**Biaxial strain in the (001) plane as a control of the strain normal to the plane in NbP (I4_1md)**

At which biaxial strain in the (001) plane does the strain normal to the plane of NbP (I4_1md) come to 0.91 %, within 0.20 %? We answer this with PBEsol calculations in VASP 6.6.1. Calculations are available only at -2, -1, +1 and +2 %.

Starting at -2 %, we obtain 2.13 %. The value so far is too high. Since a crystal that is stretched in a plane usually gets thinner across it, the next run used -1 %, which gave 1.04 %. This result lies within the tolerance, which ends the search after two runs.